Out of 13 crystals that contain sulfur, we look for a crystal whose mean nearest-neighbour distance comes to 2.0179 Å, allowing 0.0400 Å. Its mean nearest-neighbour distance is computed candidate by candidate with MACE-MPA-0 in MACE.

We already have the mean atomic mass for all candidates, and it is listed below.

```
candidate,structure,mean atomic mass (u)
Zn3Se2S,P-3m1,64.4
Cr2FeSe2S2,C2/m,54.6
Pb4TeS3,Pm-3m,131.6
Li8SO3,P-42m,11.3
Cd4SnS5,R-3m,72.9
Mg2Zn2SeS3,P3m1,44.3
Cu6Te2Se3S,P3m1,75.5
Al2CS,R3m,24.5
ZrHf3Te2S2O4,P1,84.2
Pb6SeS5,P-3m1,123.5
Mg2CdSe2S,Imm2,58.5
MgZn7S8,P3m1,46.2
Zn3SeS2,P3m1,56.5
```

For crystals that contain sulfur, earlier results suggest that the mean atomic mass and the mean nearest-neighbour distance tend to rise together: a higher mean atomic mass mostly comes with a larger mean nearest-neighbour distance. This guides the choice of candidates.

1. The first candidate is Cd4SnS5, and its mean nearest-neighbour distance comes out as 2.7695 Å.
2. That result is too high, so a crystal with a lower mean atomic mass comes next: Li8SO3, whose mean atomic mass is 11.3 u. It gives 1.8615 Å.
3. A linear estimate from the last two results places the target at a mean atomic mass of roughly 21.9 u. Among those left, Al2CS, with 24.5 u, is nearest, and its result is 2.0360 Å.

With that, the search is over, since this crystal matches the target within the tolerance after three runs.